The target was a Debye temperature of 597.01 K, within 20.00 K, among 9 crystals that contain zirconium. Calculations used r2SCAN in the unnamed plane-wave code, one candidate at a time.

Each candidate's mean atomic mass was available in advance and is tabulated here.

```
candidate	structure	mean atomic mass (u)
ZrHf2C2N	P3m1	81.0
ZrTaV4	Pmma	79.3
BaZrSe3	Pnma	93.1
ZrV3N4	Pm-3m	37.5
ZrHfTiGeO8	I-4	43.2
Zr2HfN3	I4/mmm	67.2
ZrTi2TaN4	P4mm	53.0
ZrNb	Cmmm	92.1
ZrVWC2	R3m	70.0
```

For crystals that contain zirconium, earlier results indicated that the Debye temperature was mostly lower when the mean atomic mass was higher. Candidates were picked on that basis.

1. The search began with BaZrSe3, which gave 237.45 K.
2. The result lay below the target. The next candidate, ZrTi2TaN4, had a lower mean atomic mass (53.0 u) and gave 674.98 K.
3. Too high. A higher mean atomic mass was sought, and Zr2HfN3, at 67.2 u, gave 595.27 K.

With this result inside the tolerance, the crystal was identified and no further candidates were examined. The search used three runs.